**Finding the biaxial strain in the (0001) plane that gives AlGaIn2P4 (R3m) the wanted mean nearest-neighbour distance**

Goal: a mean nearest-neighbour distance of 2.413 Å for AlGaIn2P4 (R3m), within 0.001 Å, by tuning the biaxial strain in the (0001) plane. Calculations: r2SCAN in VASP 6.6.1. For this, I am restricted to runs at -1.6, -0.8, 0, +0.8 and +1.6 %.

Starting at −0.8 %, I get 2.419 Å.

So far the result is too high. I know that stretching a crystal usually moves its atoms apart, so the next setting to try was −1.6 %. It gave 2.413 Å. Good enough: the result is within tolerance, and I made two runs in total.